For Mg2Zn2CdO5 (R3m), we search for the strain along [0001] under uniaxial stress that yields a mean nearest-neighbour distance of 1.9842 Å, allowing a deviation of 0.0020 Å. Each trial is a calculation with r2SCAN in VASP. For this question we are restricted to runs at -3, -1.5, 0, +1.5 and +3 %.

At 0 %, the initial run gives a value of 1.9811 Å. The result up to this point is too low. It is known that stretching a crystal usually moves its atoms apart, so the setting has to be shifted accordingly, and with +3 % the calculation gives 1.9993 Å. Because the target falls between the values found at 0 % and +3 %, we next try +1.5 %, which gives 1.9895 Å. Between the neighbouring settings 0 % and +1.5 % the result passes the target of 1.9842 Å, but neither of them lands within the tolerance. The search therefore stops here, with 0 % as the closest setting at 1.9811 Å. Drawing a straight line between the two results, one would expect to hit the target at about +0.6 %.